Can one of 9 films with (11-20) faces reach a surface energy of 1.7 J/m²? A match within 0.1 J/m² counts. We test candidates one after another with PBEsol, run in GPAW.

The mean nearest-neighbour distance of every candidate is already known from earlier calculations. Here they are.

```
candidate        crystal structure   film  mean nearest-neighbour distance (Å)
TiNiSi4(11-20)                R-3m  7.3 Å                                2.326
ScTaC2(11-20)                 R-3m  6.3 Å                                2.093
Cd2PCl(11-20)                  R3m  4.3 Å                                2.450
ZnCuSe2(11-20)                 R3m  7.8 Å                                2.332
Ga2TeSe(11-20)                R-3m  4.0 Å                                2.598
TaNbC2(11-20)                P-6m2  9.2 Å                                2.082
HfC(11-20)                  P6_3mc  3.8 Å                                2.137
AlGa4As5(11-20)                R3m  4.0 Å                                2.409
AlB2(11-20)                 P6/mmm  4.5 Å                                1.905
```

A rule of thumb guides the next pick. In earlier results for films with (11-20) faces, those with a larger mean nearest-neighbour distance mostly have a lower surface energy. For AlB2(11-20), the first candidate, the surface energy is 2.5 J/m². Too high. TaNbC2(11-20) has a larger mean nearest-neighbour distance, namely 2.082 Å, so it comes next. It gives 2.5 J/m². The result is above the target. We turn to a crystal with a larger mean nearest-neighbour distance: TiNiSi4(11-20), at 2.326 Å. Its result is 1.6 J/m². The result is within the tolerance of the target value. This crystal is the answer.